Search among films with (11-20) faces for a given ionisation energy

Which of these 8 films with (11-20) faces reaches an ionisation energy of 5.4 eV within 0.1 eV? Running them in turn with revPBE+D3(BJ) in VASP. Note on geometry. Relaxed earlier with PBEsol, a different method. The table lists the band gap for each candidate. These values come from earlier calculations.

\begin{tabular}{lrrr}
\hline
candidate & crystal structure & film & band gap (eV) \\
\hline
Al4SbAsP2(11-20) & R3m & 4.0 Å & 1.96 \\
CaLiGaAs2(11-20) & P3m1 & 8.3 Å & 0.72 \\
GaInN2(11-20) & P3m1 & 10.1 Å & 0.81 \\
Ca2BrCl3(11-20) & P-6m2 & 4.7 Å & 4.79 \\
AlAuTe2(11-20) & R3m & 4.5 Å & 2.02 \\
KHgSb(11-20) & P6\_3/mmc & 4.8 Å & 1.01 \\
Li2AlAuAs2(11-20) & R3m & 8.5 Å & 0.60 \\
GaInP2(11-20) & P3m1 & 8.0 Å & 1.74 \\
\hline
\end{tabular}

We pick using a trend seen before in films with (11-20) faces. Those with a larger band gap mostly have a higher ionisation energy. The trend is not assumed beyond films with (11-20) faces.

Started with GaInN2(11-20). Got 5.2 eV.

This is below the target, so a crystal with a larger band gap is next: KHgSb(11-20), with 1.01 eV. It gives 3.4 eV.

Result for KHgSb(11-20) went the wrong way. Band gap alone does not decide it. Continuing. Under target, so larger band gap next. Candidate Ca2BrCl3(11-20), band gap 4.79 eV. Result: 6.7 eV.

The value is too high. With a smaller band gap of 2.02 eV, AlAuTe2(11-20) is next and gives 5.4 eV.

That matches the target of 5.4 eV. This is the crystal we looked for.